Target: lattice parameter c of Ta3NbC2 (P2/m) equal to 9.890 Å, tolerance 0.003 Å. Variable: share of C replaced by B. Method: PBEsol. Program: VASP 6.6.1. Runs are available only at the following settings: 0, 6.25, 12.5 and 25 %.

The first run is made at 6.25 % and gives 9.873 Å.

This is below the target. One run does not show in which direction to move, so a second run is made at 0 %. It gives 9.855 Å.

A straight line through the two most recent results crosses the target at approximately 12.2 %. Calculated at 12.5 %: 9.888 Å.

The result agrees with the target of 9.890 Å within the tolerance. The search is complete after three runs.